The biaxial strain in the (001) plane is varied until the mean nearest-neighbour distance of CsCdF3 (cubic perovskite) lies within 0.002 Å of 2.397 Å. The mean nearest-neighbour distance is obtained with PBEsol in GPAW 26.7.0. Only the settings -2, -1, 0, +1 and +2 % are available for calculation.

A first calculation at 0 % gives 2.413 Å. The last result was too high. The relevant physical fact is that stretching a crystal usually moves its atoms apart. Accordingly, -2 % was chosen next. This run gave 2.381 Å.

A linear estimate from the last two runs places the target near -1.0 %. The run at -1 %, the nearest available setting, gives 2.397 Å. The deviation from 2.397 Å is within the tolerance. In total, the search took three runs.